The task was to find, among 13 crystals of space group I-4m2, one whose minimum direct gap was 0.227 eV within 0.050 eV. Candidates were calculated one at a time with WC in FLEUR. The structures had been relaxed beforehand with r2SCAN. For guidance, the mean atomic mass was already available for every candidate, as listed.

```
candidate  mean atomic mass (u)
Sc2GeTe4                  96.13
Al3As2P                   43.63
ZnCd2S3                   64.40
Ga3B2N5                   30.08
Zn5SeS4                   53.41
CaZn2O3                   36.47
Zn5TeSe4                  77.04
Ga3As2P                   65.00
AlIn4P5                   64.11
Si2C3                     18.44
YSc2InN4                  43.71
MgZn2O3                   33.84
SiGe                      50.36
```

Earlier results for crystals of space group I-4m2 showed that those with a higher mean atomic mass mostly had a smaller minimum direct gap, and this guided the choice.

For the first candidate, Si2C3, the minimum direct gap came out as 1.527 eV. Too high: the next choice was Zn5SeS4, whose mean atomic mass was higher at 53.41 u. The result was 1.717 eV. For Zn5SeS4, the value went the wrong way, which showed that the mean atomic mass was not the only factor. We carried on. To bring the value down, we picked Sc2GeTe4, with a higher mean atomic mass of 96.13 u, and obtained 0.196 eV. With this result the crystal was identified, and the search was complete.